Picking out one of the germanium-doped crystals that contain silicon by its substitution energy

Our goal is a substitution energy of 0.974 eV, within 0.100 eV, among 10 germanium-doped crystals that contain silicon. We compute the substitution energy of one candidate after another with PBEsol in VASP 6.6.1.

Previous calculations supply the distance to the site's neighbours for all candidates, which the table shows.

```
candidate  crystal structure                      defect  mean distance to neighbours (Å)
ScTaSi2O8              I-4m2  Ge-doped, cell of 36 atoms                           1.7285
Hg6Si2O7                C2/m  Ge-doped, cell of 30 atoms                           1.7565
ZrHfSi2                 Amm2  Ge-doped, cell of 24 atoms                           2.7122
BaSrSi4                 P2/m  Ge-doped, cell of 24 atoms                           2.4750
CoSi                   P2_13  Ge-doped, cell of 32 atoms                           2.5498
WSi2                  I4/mmm  Ge-doped, cell of 27 atoms                           2.6389
Si5PbC6                   Cm  Ge-doped, cell of 24 atoms                           2.0055
SrAuSi3                 I4mm  Ge-doped, cell of 25 atoms                           2.5946
TaSiAs                P4/nmm  Ge-doped, cell of 24 atoms                           2.5829
HfSi2                   Cmcm  Ge-doped, cell of 30 atoms                           2.7021
```

The choice follows a trend seen in earlier results for germanium-doped crystals that contain silicon. Those with a larger distance to the site's neighbours mostly have a lower substitution energy.

1. We begin the search with Ge-doped ZrHfSi2 and obtain 0.360 eV.
2. The value is too low. Next comes Ge-doped CoSi, whose distance to the site's neighbours of 2.5498 Å is smaller, and it gives 1.017 eV.

This is the crystal we are looking for, so the search stops here.